## On the biaxial strain in the (001) plane required for a given mean nearest-neighbour distance of V4GaS8 (F-43m)

The aim is to find the biaxial strain in the (001) plane at which the mean nearest-neighbour distance of V4GaS8 (F-43m) equals 2.265 Å, within a tolerance of 0.001 Å. The calculations use r2SCAN in VASP. The set of settings at which calculations were possible is limited to -1.5, -0.75, 0, +0.75 and +1.5 %.

A first run is made at +0.75 %, giving 2.270 Å. Given that the present result is too high, and given that stretching a crystal usually moves its atoms apart, the appropriate next setting is 0 %. It gives 2.269 Å.

The value approached the target without reaching it, so the setting is taken further, to −0.75 %, where the result is 2.264 Å. This value meets the target of 2.265 Å within the tolerance, so no further runs are required.